The target is a volume per atom of 15.79 Å³ for AgMo7 (C2/m), within 0.03 Å³. The corresponding biaxial strain in the (001) plane is located by a sequence of PET-OMat-S calculations in UPET. Within the present scheme, calculations are possible exclusively at -1, 0, +1 and +2 %.

The first run, at 0 %, gives 15.95 Å³. The current value is too high. It is known that stretching a crystal usually gives it more volume. The search therefore moves to -1 %, which yields 15.79 Å³. With this result inside the tolerance, the search ends.